The question is which of 9 crystals of space group Imm2 that contain arsenic has a formation energy of −0.366 eV/atom, to within 0.030 eV/atom. The formation energy is calculated for one candidate at a time with SevenNet at the SevenNet-l3i5 level.

For each candidate the volume per atom has been computed before, and the results are set out here.

```
candidate     volume per atom (Å³)
Al3SbAs2                     26.08
TaNbAsP                      17.03
In5AsP4                      27.04
Al2Ga2InAs5                  24.91
In5AsN4                      18.16
Nb2AsP                       17.11
GeAs2Te2S2                   28.04
Al5AsP4                      21.27
Al2In3Sb3As2                 31.18
```

For crystals of space group Imm2 that contain arsenic, previous results indicate that the formation energy tends to be higher when the volume per atom is larger. This tendency informs which candidate is tried.

Starting with Nb2AsP, one obtains a formation energy of −0.849 eV/atom.

Being too low, the result points towards a larger volume per atom. The choice falls on Al2Ga2InAs5 (24.91 Å³), which gives −0.380 eV/atom.

This crystal therefore meets the requirement, and the search is complete.